Here we search for the biaxial strain in its plane that gives C (single layer) a maximum zone-centre phonon frequency without LO shift of 1525 cm⁻¹, within 10 cm⁻¹, using LDA in SIESTA 5.4.2. The choice is limited to -2.4, -1.2, 0, +1.2 and +2.4 %, the only settings at which runs can be made.

A first run at 0 % gives 1627 cm⁻¹.

This is above the target, but one point does not give a direction. A second run at +2.4 % gives 1486 cm⁻¹.

Draw a straight line through the last two results: it hits the target near +1.7 %. The nearest setting we can use is +1.2 %, and it gives 1555 cm⁻¹.

The target of 1525 cm⁻¹ lies between the results for +1.2 % and +2.4 %, yet both miss the tolerance. We therefore report +1.2 %, the closer one, with 1555 cm⁻¹. Drawing a line between the two results, we would reach the target near +1.7 %.